Using PBE+U in VASP, we look for a crystal with a volume per atom of 13.1 Å³, within 0.3 Å³, among 14 crystals that contain chromium. The candidates are calculated one by one. For every candidate, the mean atomic mass is known in advance. Here are the values:

| candidate | structure | mean atomic mass (u) |
|---|---|---|
| Sr3CrO5 | I4/mcm | 43.87 |
| Rb2Cr2O3F2 | Cm | 40.10 |
| Gd2V2Cr4Mo | P2_1/c | 80.04 |
| Ba2CrWO6 | I4/mmm | 60.65 |
| NaCr3Al4O12 | R-3 | 23.94 |
| KCrSnO4 | Cc | 39.11 |
| LaCr4Cu3O12 | Immm | 36.48 |
| NaCrCu2F7 | C2/c | 30.46 |
| CrCu2F5 | C2/c | 34.26 |
| CrNiO3 | R-3 | 31.74 |
| Rb2Cr6O13 | C2/m | 32.90 |
| LiCrCdF6 | P-31c | 31.70 |
| Ba5V3Cr2O14 | P1 | 48.64 |
| CrCdO3 | Pnma | 42.48 |

We pick candidates with one trend in mind. In earlier results for crystals that contain chromium, a higher mean atomic mass mostly came with a larger volume per atom. First we calculate Rb2Cr2O3F2 and obtain 19.6 Å³. Too high. Next is NaCr3Al4O12, whose mean atomic mass is lower, at 23.94 u. Its result is 9.4 Å³. From a linear estimate based on the last two runs, the target should lie at a mean atomic mass near 29.80 u. The closest candidate left is NaCrCu2F7, with 30.46 u. Its result is 13.0 Å³. This is within the tolerance, so this crystal is the one we were looking for.